## The biaxial strain in the (001) plane at which GaP (zinc blende) reaches the volume per atom I was after

At which biaxial strain in the (001) plane does the volume per atom of GaP (zinc blende) come to 21.434 Å³, within 0.030 Å³? I tried to answer this with PBE+D3 calculations in GPAW 26.7.0. Only the following settings could be computed: 0, +0.8, +1.6 and +2.4 %.

At +0.8 %, the result is 21.100 Å³. So far the value was too low. It is well established that stretching a crystal usually gives it more volume, so the next setting to try was +1.6 %, and it gave 21.273 Å³. Fitting a straight line to the last two runs points to about +2.34 %. The nearest setting, +2.4 %, gives 21.440 Å³. This is within the tolerance, so the search is over.